I looked for the share of Na replaced by Ag that brings the formation energy of Na3CuI4 (P-43m) to -0.36 eV/atom, within 0.03 eV/atom, using PBE in VASP 6.6.1 and trying one setting after another. The settings open to us are 0, 33.3, 66.7 and 100 %, and no other values can be run.

I started at 0 % and got -1.03 eV/atom. With the first run at the very end of the range and its value too low, there was just one direction left to go. 66.7 % came next and gave -0.57 eV/atom. A linear estimate from the last two runs gives roughly 97 %, and since 100 % is the nearest available setting, I ran that and obtained -0.34 eV/atom. Since this lies within the tolerance, the search was complete after three runs.